The task was to identify, among 11 crystals that contain gallium, a crystal with a formation energy of −0.486 eV/atom ± 0.020 eV/atom. I calculated candidates one by one using PBE+D3 in VASP.

I start from the volume per atom of the candidates, which earlier calculations have already determined. The values are listed below.

<table>
<tr><th>candidate</th><th>volume per atom (Å³)</th></tr>
<tr><td>Ga4Te2SeS (P3m1)</td><td>27.185</td></tr>
<tr><td>Al3Ga2InP6 (P31m)</td><td>21.297</td></tr>
<tr><td>CaLiGaAs2 (P3m1)</td><td>21.090</td></tr>
<tr><td>Ga2AsP (R3m)</td><td>21.800</td></tr>
<tr><td>Al3Ga2InAs6 (P31m)</td><td>24.012</td></tr>
<tr><td>Al3Ga2InN6 (P31m)</td><td>11.638</td></tr>
<tr><td>Ga3InTe4 (P3m1)</td><td>32.399</td></tr>
<tr><td>Al2GaInSb4 (R3m)</td><td>31.022</td></tr>
<tr><td>Ga2TeSe (P-6m2)</td><td>27.901</td></tr>
<tr><td>AlGaIn2As4 (P-42m)</td><td>25.873</td></tr>
<tr><td>GaInSe2 (P6_3mc)</td><td>27.501</td></tr>
</table>

For crystals that contain gallium, earlier results show that a larger volume per atom mostly goes with a higher formation energy, and I choose the next candidate on that basis. My first calculation was for Ga2AsP. It gave −0.390 eV/atom. Since the value exceeds the target, I took CaLiGaAs2, whose volume per atom is smaller at 21.090 Å³. The result was −0.843 eV/atom. Since the value falls short of the target, I took Al3Ga2InP6, whose volume per atom is larger at 21.297 Å³. The result was −0.496 eV/atom. This crystal is the one I was looking for.